**Mean nearest-neighbour distance of crystals that contain oxygen: selection of a candidate**

Which of 12 crystals that contain oxygen has a mean nearest-neighbour distance of 1.96 Å, within 0.02 Å? Candidates are calculated one at a time with SevenNet-0 in SevenNet.

Known values of mean atomic mass for each candidate are given in the table.

| candidate | structure | mean atomic mass (u) |
|---|---|---|
| YNbO4 | Imm2 | 41 |
| NaTmO2 | I4_1/amd | 56 |
| NaLaZr2O6 | Pmm2 | 44 |
| SiO2 | Cc | 20 |
| HgPbO3 | Cmcm | 91 |
| Nb2CO | Imm2 | 53 |
| Sr2CaMoO6 | Fm-3m | 41 |
| YScGa2O6 | P2_1/c | 37 |
| SiSn2CO8 | Cmmm | 34 |
| NbPb2BiO6 | Amm2 | 81 |
| PbSbAsO6 | P312 | 56 |
| LaYAl2O6 | R-3 | 38 |

For crystals that contain oxygen, earlier results indicate that the mean nearest-neighbour distance is mostly larger when the mean atomic mass is higher. This rule guided the next choice.

The first candidate is HgPbO3, with a mean nearest-neighbour distance of 2.24 Å.

Because the result is too high, PbSbAsO6 is calculated next, as its mean atomic mass of 56 u is lower. It gives 1.98 Å.

This crystal is therefore the one that was looked for.